**Screening crystals of three elements by effective hole mass**

The aim is to find, among 12 crystals of three elements, a crystal whose effective hole mass is 0.69 mₑ within 0.07 mₑ. We calculate one candidate after another, using r2SCAN in the unnamed code.

Earlier calculations provide the band gap of every candidate. We collect them in the following table.

| candidate | structure | band gap (eV) |
|---|---|---|
| CsCN | Amm2 | 4.705 |
| TaAgS3 | R3c | 0.832 |
| Be5CdTe6 | P31m | 2.387 |
| Zn3CdO4 | Pmm2 | 0.684 |
| LuGaO3 | R3c | 4.213 |
| Sc4InN5 | Immm | 1.003 |
| Ba2SrS3 | Immm | 2.646 |
| MnCd3Se4 | Pmm2 | 1.216 |
| Al5InP6 | C222 | 1.947 |
| Zn5Te4Se | R3m | 1.178 |
| GaAl3N4 | Cm | 4.105 |
| TiSnO3 | P2_1/m | 2.331 |

Earlier results for crystals of three elements show that those with a larger band gap mostly have a larger effective hole mass, and we use this to guide the choice.

We start with Zn5Te4Se, which gives 0.25 mₑ.

To bring the result up, we choose Al5InP6, whose band gap is larger at 1.947 eV. The calculation gives 0.43 mₑ.

Going by a linear estimate through the last two results, the target lies at a band gap near 3.058 eV. Among the remaining crystals, Ba2SrS3 is closest with 2.646 eV, and it gives 0.61 mₑ.

That is too low, so next comes a crystal with a larger band gap: GaAl3N4, whose band gap is 4.105 eV. It gives 0.68 mₑ.

This is the crystal we were looking for, and the search ends here.